The task is to find, among 10 films that contain copper, a crystal with a work function of 4.979 eV, within 0.040 eV. Each candidate is calculated in turn with PBEsol in the unnamed code. Here is the mean nearest-neighbour distance of each candidate, as found in earlier calculations.

```
candidate           crystal structure                    film  mean nearest-neighbour distance (Å)
Cu2GeS3(100)                     Imm2                   5.6 Å                                 2.21
Cu4Ag3Pt(11-20)                   R3m                   6.8 Å                                 2.54
FeNi2Cu(001)                        –  9 Å, Cu at the surface                                 2.45
Cu2GeTeS2(100)                   Imm2                   5.9 Å                                 2.27
Zn2CdCu2AgPt2(110)                  –  9 Å, Cd at the surface                                 2.59
Zn2Cu2AgPdPt2(110)                  –  9 Å, Pd at the surface                                 2.59
MnInCu4(10-10)                 P6_3mc                   4.2 Å                                 2.49
Cu5Ir(100)                       C2/m                  18.8 Å                                 2.52
Al3Cu(010)                       C2/m                   7.0 Å                                 2.61
NiCu2Pt(010)                     C2/m                   3.9 Å                                 2.45
```

For films that contain copper, earlier results suggest a simple guide: a larger mean nearest-neighbour distance usually comes with a smaller work function.

For Cu2GeS3(100), the first candidate, we obtain 5.224 eV.

Since the result is above the target, we pick a crystal with a larger mean nearest-neighbour distance, namely Cu2GeTeS2(100) (2.27 Å). It gives 5.246 eV.

Against expectation, Cu2GeTeS2(100) ends up further from the target. The mean nearest-neighbour distance is only part of the picture, and the search continues. We need to come down, so we try a larger mean nearest-neighbour distance: FeNi2Cu(001) at 2.45 Å, which gives 4.979 eV.

FeNi2Cu(001) meets the target with 4.979 eV, after three runs.